### Search over thickness of a film with (001) faces for a set density of states near the Fermi level of HfMoSi (Pnma)

The density of states near the Fermi level of HfMoSi (Pnma) should come to 0.539 states/eV per atom (tolerance 0.002 states/eV per atom). The thickness of a film with (001) faces is varied, and each setting is calculated with PBE in VASP 6.6.1. Runs can be done only at 4.1, 8.2, 12.3 and 16.4 Å.

At 8.2 Å the result is 0.638 states/eV per atom.

Too high so far, and one run does not show which way to go. A second run at 12.3 Å gives 0.539 states/eV per atom.

That is within the tolerance of the target, so the search stops here.